This part asks at which pressure the lattice parameter c of Mg4ZnCdO6 (P2/m) comes to 7.399 Å, with a tolerance of 0.010 Å. To answer this, calculations were run with PBEsol in VASP. Only a fixed set of settings is available for the runs, namely 0, 4, 8, 12 and 16 GPa.

The value at 0 GPa, the first setting tried, is 7.507 Å.
At this stage the value is too high. Since pressure usually shortens the lattice parameters, the search moved to 4 GPa, and the calculation there gave 7.451 Å.
Following a straight line through the last two points, the target should be reached at about 7.7 GPa. At 8 GPa, the closest setting available, the result is 7.400 Å.
Since this lies within the tolerance, no further runs are needed.